**Required strain along [1-100] under uniaxial stress for a target density in CoNiCu (P3m1)**

The density of CoNiCu (P3m1) depends on the strain along [1-100] under uniaxial stress. Target: 8.978 g/cm³, tolerance 0.006 g/cm³. Each run is a PBE calculation in VASP 6.6.1. The calculations cover -3, -2, -1 and 0 %. No other settings are available.

First run, at 0 %: 8.930 g/cm³. Current result: too low. From physics, stretching a crystal usually lowers its density. So the search moves to -2 %. Result: 8.995 g/cm³. The target lies between the results at -2 % and 0 %. Next is -1 %, between them. It gives 8.964 g/cm³. No available setting hits the target. 8.978 g/cm³ lies between the results of the adjacent settings -2 % and -1 %, and both are outside the tolerance. The nearer one is -1 %, at 8.964 g/cm³. A linear estimate places the target at about -1.5 %.